Selecting a crystal from the crystals that contain yttrium by its minimum direct gap

Among 10 crystals that contain yttrium, we searched for one with a minimum direct gap of 6.818 eV, within 0.100 eV, calculating one candidate at a time with VASP at the r2SCAN level.

The following table collects the formation energies of the candidates, which are known from earlier calculations.

| candidate | structure | formation energy (eV/atom) |
|---|---|---|
| YScIn2N4 | Cm | −1.01 |
| YTaSiGeO8 | I-4m2 | −2.93 |
| YSc2AlO6 | P-6m2 | −3.54 |
| YF3 | Fm-3m | −4.22 |
| K2Y2S3O | Pm | −2.35 |
| YScGa2N4 | R-3m | −1.06 |
| LaLu3Y2O9 | Cm | −3.82 |
| K2YAgBr6 | Fm-3m | −1.83 |
| YGaN2 | R-3m | −1.00 |
| Y6ScGaN8 | R-3m | −1.76 |

The choice among the candidates is guided by earlier results for crystals that contain yttrium, in which a higher formation energy mostly came with a smaller minimum direct gap.

1. We began with LaLu3Y2O9, whose minimum direct gap comes out as 4.364 eV.
2. Since the result falls short of the target, we moved to a lower formation energy and calculated YF3 (−4.22 eV/atom), obtaining 6.877 eV.

This matches the target of 6.818 eV within the tolerance, so this crystal is the one in question.